The question was at which strain along [100] under uniaxial stress the volume per atom of Mn2Ni5Pt (Pmmm) reached 11.97 Å³, within 0.01 Å³. We answered it with PET-OMat-S calculations in UPET 0.3.1. The answer had to come from runs at -1, 0, +1 and +2 %. Those were the only settings allowed.

We started at 0 %. The result was 11.93 Å³. So far the result was too low. It is known that stretching a crystal usually gives it more volume. That pointed to +1 % as the next setting. The run gave 11.97 Å³. The result was close enough to the target of 11.97 Å³. The search ended after two runs.